Screening crystals of the NiAs type for a prescribed density

This search goes through 16 crystals of the NiAs type to find a density of 11.0 g/cm³ within 0.2 g/cm³. The calculations use PET-OMat-S in UPET 0.3.1, one candidate at a time. The mean atomic mass is available for all candidates and appears in the following table.

```
candidate,mean atomic mass (u)
AuSn,157.84
InSe,96.90
BAs,42.87
InTe,121.21
CoPt,127.01
InS,73.44
TiSn,83.29
FeSe,67.41
PbSe,143.09
RhAs,88.92
SmTe,138.98
MnAs,64.93
SnSe,98.84
MnSb,88.35
ZrAs,83.07
AuSi,112.53
```

The choice of candidates is guided by earlier results for crystals of the NiAs type. In these, the density is mostly higher when the mean atomic mass is higher.

1. The first candidate is InS, with a density of 5.2 g/cm³.
2. Since the value is too low, SmTe is taken next for its higher mean atomic mass of 138.98 u. The result is 7.3 g/cm³.
3. The value lies below the target. The next choice is AuSn, with a higher mean atomic mass of 157.84 u. It gives 11.0 g/cm³.

The result agrees with the target of 11.0 g/cm³ within the tolerance. This crystal is the one looked for.